## Solution: choosing the uniaxial strain along z that gives CsPbCl3 (cubic perovskite) its wanted volume per atom

Question: which uniaxial strain along z gives CsPbCl3 (cubic perovskite) a volume per atom of 38.85 Å³, within 0.06 Å³? It is answered by runs with PBE in the unnamed code. Runs can be done only at 0, +0.6, +1.2, +1.8, +2.4 and +3 %.

The first run, at +2.4 %, gives 38.64 Å³. Here the value is too low. It is known that stretching a crystal usually gives it more volume, so +3 % is chosen next. The run gives 38.87 Å³. The search therefore ends here, after two runs, with a result close enough to 38.85 Å³.